# Control of the mean nearest-neighbour distance of ScB2 (P6/mmm) by the shear strain between [11-20] and [0001]

To find where the mean nearest-neighbour distance of ScB2 (P6/mmm) equals 2.043 Å within 0.001 Å, we vary the shear strain between [11-20] and [0001] and calculate each setting with PW91 in VASP. We compute this quantity only at 0, +1.5, +3 and +4.5 %.

A first calculation at 0 % gives 2.054 Å.

The search starts at one end of the range, where the value turns out too high. The remaining settings all lie on one side, and the run with +3 % returns 2.043 Å. This result lies within the tolerance, and the search ends.